Which of 10 crystals that contain actinium has a formation energy of -0.49 eV/atom, within 0.02 eV/atom? To find out, the formation energy was calculated for one candidate after another with r2SCAN in the unnamed plane-wave code.

Earlier calculations give the volume per atom for every candidate, as shown in the following table.

```
candidate    structure  volume per atom (Å³)
Ac4BrCl3O4        I4mm                 22.07
Ac3La       Cu3Au type                 43.88
AcLa3       Cu3Au type                 39.13
Ac2ZnSn        Heusler                 32.40
Ac3Si         P6_3/mmc                 34.46
AcLa7            Fm-3m                 37.86
Ac4LiHgGe2        R-3m                 31.03
Ac3Ge         P6_3/mmc                 35.13
Ac2ZnGe        Heusler                 29.61
Ac4CdHgGe2        R-3m                 31.37
```

In earlier results for crystals that contain actinium, the volume per atom and the formation energy mostly rise together, with a larger volume per atom going with a higher formation energy, and this guided the choice. The calculation for Ac3Ge, the first candidate, gives -0.20 eV/atom. As this is too high, a crystal with a smaller volume per atom was needed, and Ac3Si, at 34.46 Å³, gives -0.10 eV/atom. This is further from the target than before, despite the volume per atom of Ac3Si, so the volume per atom alone cannot guide the search. I carried on nonetheless. Since the result is too high, I moved to Ac4CdHgGe2, whose volume per atom is smaller at 31.37 Å³, and this gives -0.53 eV/atom. As this is too low, a crystal with a larger volume per atom was needed, and Ac2ZnSn, at 32.40 Å³, gives -0.49 eV/atom. This is within the tolerance, so this crystal is the one that was being looked for.